# The volume per atom of BiSb3Te6 (Pm) and the strain along [010] under uniaxial stress needed to reach a given value

Using PBE+D3(BJ) in VASP, we search for the strain along [010] under uniaxial stress at which the volume per atom of BiSb3Te6 (Pm) equals 31.660 Å³ to within 0.020 Å³. We should keep in mind that runs are possible only at -3, -2, -1 and 0 %.

Starting at -2 %, we obtain 31.790 Å³. We know that stretching a crystal usually gives it more volume. With the current value too high, this points us toward -3 %, and the run there gives 31.665 Å³. That falls within the tolerance, so no further runs are needed, and the search is complete after two runs.